# Selection of a crystal with a target longitudinal speed of sound from crystals that contain bismuth

Which of 9 crystals that contain bismuth has a longitudinal speed of sound of 4.965 km/s, within 0.030 km/s? The candidates are calculated one by one with r2SCAN+rVV10 in the unnamed code. The table below gives, for each candidate, the mean nearest-neighbour distance from earlier calculations.

```
candidate,mean nearest-neighbour distance (Å)
SrBiSbO6 (P312),2.069
AlInBiP (R3m),2.504
Ca4Bi2O (I4/mmm),2.697
Bi5Sb3 (R3m),3.002
In2Ag3BiO6 (C2/m),2.114
SrBi2O6 (P-31m),2.157
Al3In3Bi3AsP2 (Cm),2.518
Al3In3Bi3As2P (Cm),2.534
AlInBiAs (R3m),2.570
```

Among crystals that contain bismuth, a larger mean nearest-neighbour distance has mostly gone with a lower longitudinal speed of sound in earlier results, and the search makes use of this.

For Ca4Bi2O, the first candidate, the calculated longitudinal speed of sound is 4.252 km/s. As the value falls short of the target, the next candidate is chosen with a smaller mean nearest-neighbour distance. This is Al3In3Bi3AsP2 (2.518 Å), which yields 3.985 km/s. Contrary to expectation from the rule of thumb, the result for Al3In3Bi3AsP2 moved away from the target. The mean nearest-neighbour distance is thus only a partial guide, and the search goes on. Since the value is too low, a candidate with a smaller mean nearest-neighbour distance follows, namely SrBiSbO6 with 2.069 Å. The calculation gives 4.950 km/s. This crystal is the one looked for, and no further candidates need to be examined.